Which of 15 crystals of space group R3 reaches a transverse speed of sound of 4.395 km/s, within 0.100 km/s? Candidates are calculated one after another with PBEsol in the unnamed code.

Each candidate's mean atomic mass is known in advance:

\begin{tabular}{lr}
\hline
candidate & mean atomic mass (u) \\
\hline
Ir4SiGe3 & 126.9 \\
AlGaIn2Se6 & 80.0 \\
PbSb2O6 & 60.7 \\
AlIn3S6 & 56.4 \\
ScAl2GaO6 & 26.5 \\
GeSb2O6 & 45.8 \\
Na2TaNbO6 & 41.6 \\
LuAlIn2O6 & 52.8 \\
TaWMoN3 & 83.8 \\
SiBPN4 & 18.0 \\
LiTa2AgO6 & 57.3 \\
LaSc2GaO6 & 39.5 \\
SnSb2O6 & 50.9 \\
AlGa5N6 & 38.3 \\
Co4SiGe3 & 60.2 \\
\hline
\end{tabular}

Earlier results for crystals of space group R3 mostly pair a higher mean atomic mass with a lower transverse speed of sound. The next candidate is chosen on that basis. The search starts with LaSc2GaO6: transverse speed of sound is 3.565 km/s. The value is too low. SiBPN4, whose mean atomic mass is lower at 18.0 u, gives 5.868 km/s. The last two results, joined by a straight line, point to a mean atomic mass of about 31.8 u. Next is ScAl2GaO6 (26.5 u): 4.816 km/s. Linear estimate: mean atomic mass near 29.9 u. The nearest remaining candidate, AlGa5N6 at 38.3 u, gives 4.379 km/s. This is close enough to 4.395 km/s. The crystal sought has been found after four runs.